**Finding a crystal with a chosen density among crystals that contain tin**

For a set of 11 crystals that contain tin, the task is to find one with a density of 8.4 g/cm³, within 0.2 g/cm³. Candidates are calculated one by one with PBE in Quantum ESPRESSO. The mean atomic mass is already known for each candidate and is listed in the table below.

| candidate | structure | mean atomic mass (u) |
|---|---|---|
| InAuSn3 | Cc | 134 |
| Sn4Te2SeS | Pmm2 | 105 |
| Sn2TeSe | R-3m | 111 |
| Mn2Sn | P6_3/mmc | 76 |
| Ca2Sn | Pnma | 66 |
| Au5Sn | R32 | 184 |
| La2SnS2N2 | P-6m2 | 70 |
| SiGe2SnO8 | P2 | 35 |
| YZnSn | Imma | 91 |
| CuAuSnBi | P2/m | 147 |
| CaSnO3 | Pnma | 41 |

Among crystals that contain tin, a higher mean atomic mass has mostly come with a higher density in earlier results. The search used this to decide which candidate to try.

We start with CuAuSnBi, which gives a density of 10.7 g/cm³.

Since the value is too high, the next candidate is Sn2TeSe, with a lower mean atomic mass of 111 u. Its result is 6.1 g/cm³.

A straight line through the last two results puts the target at a mean atomic mass of about 129 u. Of the remaining candidates, InAuSn3 comes nearest (134 u), and it gives 8.5 g/cm³.

This crystal is therefore the one the search was looking for.